The question was at which pressure the band gap of CaSnO3 (R-3) reached 2.938 eV, within 0.020 eV. It was answered with PBE+D3(BJ) calculations in SIESTA 5.4.2. Runs were available for 0, 3, 6, 9 and 12 GPa, and only for these.

A first run was made at 9 GPa. It gave 3.137 eV.

Since the result was too high and a single run gave no direction, a second run followed at 6 GPa. The result was 3.038 eV.

The straight line through the last two points crossed the target at about 3.0 GPa. At 3 GPa, the nearest setting, the result was 2.930 eV.

This lay close enough to 2.938 eV, and the search was ended after three runs.

All runs are collected in the table below, in the sequence in which they were performed.

```json
[
  {"pressure (GPa)": 9, "band gap (eV)": 3.137},
  {"pressure (GPa)": 6, "band gap (eV)": 3.038},
  {"pressure (GPa)": 3, "band gap (eV)": 2.930}
]
```